Searching crystals of space group P4/mmm that contain germanium for a chosen elastic constant C11

In this example we search among 11 crystals of space group P4/mmm that contain germanium. The goal is an elastic constant C11 of 163 GPa, within 9 GPa. We run PBE calculations in VASP, one candidate after another. For each candidate, the mean nearest-neighbour distance has been calculated before. These values are collected below.

<table>
<tr><th>candidate</th><th>mean nearest-neighbour distance (Å)</th></tr>
<tr><td>ZrHfGe2O6</td><td>2.2208</td></tr>
<tr><td>Pd2SiGe</td><td>2.6501</td></tr>
<tr><td>Cs2GePbCl6</td><td>2.9393</td></tr>
<tr><td>HfAl2GeO6</td><td>1.9795</td></tr>
<tr><td>ZrGe2SnO6</td><td>2.2065</td></tr>
<tr><td>Cs2GePbI6</td><td>3.3021</td></tr>
<tr><td>HfTiGe2O6</td><td>2.1141</td></tr>
<tr><td>TaNbGe2</td><td>2.6279</td></tr>
<tr><td>AlGeAsSe</td><td>2.7132</td></tr>
<tr><td>TiGe2SnO6</td><td>2.1090</td></tr>
<tr><td>GeSnSeS</td><td>2.8670</td></tr>
</table>

The mean nearest-neighbour distance is a good guide here. For crystals of space group P4/mmm that contain germanium, earlier results show that a larger mean nearest-neighbour distance mostly means a lower elastic constant C11. We choose candidates with this in mind.

Let us begin with ZrGe2SnO6. Its elastic constant C11 is 245 GPa. This result is too high. So we pick a crystal with a larger mean nearest-neighbour distance. We choose TaNbGe2, whose mean nearest-neighbour distance is 2.6279 Å. It gives 225 GPa. The target is lower than this. We move to a crystal with a larger mean nearest-neighbour distance. That is GeSnSeS, at 2.8670 Å. The result is 93 GPa. A linear estimate from the last two results places the target near a mean nearest-neighbour distance of 2.7402 Å. The closest remaining candidate is AlGeAsSe, at 2.7132 Å, giving 139 GPa. A straight line through the last two results puts the target at a mean nearest-neighbour distance of about 2.6330 Å. Of the remaining candidates, Pd2SiGe comes nearest (2.6501 Å), and it gives 168 GPa. So this crystal matches the target of 163 GPa. We can stop the search now.